# Picking a crystal with a given maximum zone-centre phonon frequency without LO shift from crystals of space group P-3m1

Using SevenNet-0 in SevenNet 0.13.0, we calculate the maximum zone-centre phonon frequency without LO shift of 9 crystals of space group P-3m1 one by one until one comes within 20.0 cm⁻¹ of 425.1 cm⁻¹.

For each candidate, the mean nearest-neighbour distance is already known from earlier calculations:

```
candidate  mean nearest-neighbour distance (Å)
VMnBi2                                  2.8598
NiRu2                                   2.6103
K2LiFeF6                                2.1627
Zn6SeSO4                                2.2579
LaYGa2O6                                2.0190
Co2PdSi6                                2.2974
LaAl2BiO6                               1.9803
HfTa2C3                                 2.2592
Zr2GeO6                                 2.0927
```

Earlier results for crystals of space group P-3m1 show that those with a larger mean nearest-neighbour distance mostly have a lower maximum zone-centre phonon frequency without LO shift. We use that to pick the next candidate.

The first candidate is LaYGa2O6, and its maximum zone-centre phonon frequency without LO shift comes out as 697.3 cm⁻¹. To bring the value down, we choose a crystal with a larger mean nearest-neighbour distance, namely Co2PdSi6 (2.2974 Å). The result is 410.0 cm⁻¹. This crystal meets the target of 425.1 cm⁻¹ within the tolerance, and the search ends.